AgInTe2 (I-42d): band gap controlled by share of In replaced by Al

The question is which share of In replaced by Al gives AgInTe2 (I-42d) a band gap of 0.7 eV, allowing 0.1 eV. It is settled by RPBE calculations in PySCF 2.15.1. Relaxed structures served as input, obtained beforehand with r2SCAN. Calculations are available only at the following settings: 0, 25, 50, 75 and 100 %.

The search begins at 75 %, with a result of 0.9 eV.

This is too high. A single run does not show which way to go, so a second run is made at 50 %. It gives 0.7 eV. With that, the result lies within the tolerance, and the search stops after two runs.